## Which thickness of a film with (0001) faces gives SiO2 (P3_221) the wanted electron affinity

I looked for the thickness of a film with (0001) faces that brings the electron affinity of SiO2 (P3_221) to 4.618 eV, within 0.010 eV, using PBEsol in the unnamed code and trying one setting after another. I should add that I can only run the calculations at 7.3, 9.1, 10.9 and 12.7 Å and at nothing in between.

To begin with I tried 9.1 Å, which gave 4.666 eV. It was too high, and without a second point I had no idea which way to go, so I ran 10.9 Å as well, giving 4.623 eV. Since this lies within the tolerance, the search was complete after two runs.